Find one of 10 crystals that contain lithium whose volume per atom is 23.38 Å³, within 0.60 Å³. You compute the candidates one after another using N12 in VASP. Here is the known mean atomic mass of each candidate.

| candidate | mean atomic mass (u) |
|---|---|
| Li2O (rutile) | 9.96 |
| LiGa2AgSe4 (I-4) | 71.27 |
| Ba2LiRuO6 (Fm-3m) | 47.87 |
| Li2GaRh (F-43m) | 46.63 |
| LiAlCd2Se4 (I-42m) | 71.83 |
| Sr2LiRuO6 (I4/m) | 37.92 |
| LiNbO3 (R3c) | 29.57 |
| LiGaSe2 (I-42d) | 58.65 |
| LiIn3P2Te2 (P-4m2) | 83.57 |
| LiCu2SbS4 (I-42m) | 48.00 |

For crystals that contain lithium, previous calculations show that mean atomic mass and volume per atom mostly rise together. A higher mean atomic mass thus points to a larger volume per atom, and we choose accordingly.

1. The first candidate is Sr2LiRuO6, and its volume per atom comes out as 11.75 Å³.
2. The result lies below the target. You move to a higher mean atomic mass and pick LiAlCd2Se4 (71.83 u), which yields 25.57 Å³.
3. Joining the last two results by a straight line, you expect the target at a mean atomic mass of about 66.46 u. You pick LiGa2AgSe4, at 71.27 u, and get 23.84 Å³.

The value is close enough to 23.38 Å³, so this crystal is the answer.